# Searching among crystals of the CsCl type for a given lattice parameter a

Among 15 crystals of the CsCl type, one is sought whose lattice parameter a equals 3.0395 Å to within 0.0400 Å. Candidates are calculated one by one with PBEsol+D3 in GPAW.

The candidates and their known mean atomic masses are listed here.

```
candidate,mean atomic mass (u)
AlCu,45.26
TiNi,53.28
TiAl,37.42
AlRh,64.95
TlI,165.64
AlRu,64.03
InRh,108.86
AlIr,109.60
InPd,110.62
AlPt,111.03
TiRh,75.39
RuSi,64.58
AlAu,111.98
TaRu,141.01
RbAu,141.22
```

Previous results for crystals of the CsCl type relate the two properties. Those with a higher mean atomic mass mostly have a larger lattice parameter a, and this directs the choice.

1. For the first candidate, RuSi, the calculated lattice parameter a is 2.8954 Å.
2. The value lies below the target. Next comes AlRh, which has a higher mean atomic mass, namely 64.95 u, and gives 2.9558 Å.
3. Since the value is too low, the search moves to a higher mean atomic mass. TiRh, with 75.39 u, gives 3.0467 Å.

The target was 3.0395 Å. This crystal meets it within the tolerance, so the search stops here.